The target is a volume per atom of 12.12 Å³ for MgZnO2 (P3m1), within 0.03 Å³, and the setting to find is the biaxial strain in the (0001) plane. The runs used PET-OMat-S in UPET 0.3.1. The available settings for runs are -3.6, -2.4, -1.2 and 0 %, and no others.

Run one, at -3.6 %: 11.74 Å³.

The value so far is too low. Since stretching a crystal usually gives it more volume, the next run was -2.4 %, which gave 11.94 Å³.

Drawing a straight line through the last two results puts the target near -1.3 %. I ran the nearest setting, -1.2 %, and got 12.13 Å³.

That is close enough to 12.12 Å³, so no further runs are needed.